Which biaxial strain in the (100) plane brings the in-plane stress of TiGeO4 (Cmmm) to 10.593 GPa, give or take 1.000 GPa? The calculations below, done with PET-MAD-S 1.6 in UPET, settle it. Keep in mind that calculations could only be done for -2, -1, +1 and +2 %.

The first run, at -1 %, gives -6.321 GPa. The value so far is too low. Since more stretching needs more tensile stress, the next setting to try is +1 %, which gave 5.532 GPa.

Drawing a straight line through the last two points puts the target near +1.9 %. At +2 %, the closest setting available, the result is 10.606 GPa. Close enough: the result is within tolerance, and three runs were needed in total.